Finding the pressure that gives Hf2TiO6 (P-3m1) the wanted mean nearest-neighbour distance

At which pressure does the mean nearest-neighbour distance of Hf2TiO6 (P-3m1) reach 2.0957 Å, within 0.0020 Å? To answer this I ran calculations with CHGNet 0.3.0 in the chgnet package. Runs are possible only at the following settings: 0, 5, 10, 15 and 20 GPa.

At 15 GPa, the first calculation gave 2.0818 Å. With the result too low, I relied on the fact that pressure usually brings the atoms closer together. That points towards 5 GPa, which gave 2.1107 Å.

Drawing a straight line through the last two results, one arrives at about 10.2 GPa. The closest setting available is 10 GPa, and it gave 2.0970 Å. With this result the target is met within the tolerance, after three runs.